Which of 12 single layers has an electron affinity of 3.93 eV, within 0.09 eV? To find out, we calculate the electron affinity of one candidate after another with PBEsol in VASP. Before these calculations, all structures were relaxed with PBE.

For each candidate, the band gap is already known from previous calculations. The values are:

| candidate | band gap (eV) |
|---|---|
| In2TeS | 1.50 |
| ZrSn3S8 | 0.66 |
| Si4SeS7 | 3.12 |
| HfSn2SeS5 | 0.52 |
| InTe | 1.15 |
| Sc2Te2Se | 0.66 |
| Ga3Se2S | 1.91 |
| GeSnSb4Te8 | 0.47 |
| GeSe | 1.08 |
| Zr3Se5S | 0.54 |
| As2Se3 | 1.72 |
| ZrBrN | 1.75 |

Among single layers, a larger band gap has mostly gone together with a smaller electron affinity in earlier results. The search uses this as a guide. Starting with Zr3Se5S, we obtain an electron affinity of 5.20 eV. To bring the value down, we go to a larger band gap. The candidate As2Se3, at 1.72 eV, gives 3.78 eV. A straight line through the last two results places the target at a band gap of about 1.60 eV. The closest remaining candidate is In2TeS (1.50 eV), which gives 3.80 eV. This is too low, so a crystal with a smaller band gap is next: InTe, whose band gap is 1.15 eV. It gives 3.93 eV. It matches the target of 3.93 eV within the tolerance, and the search stops after four runs.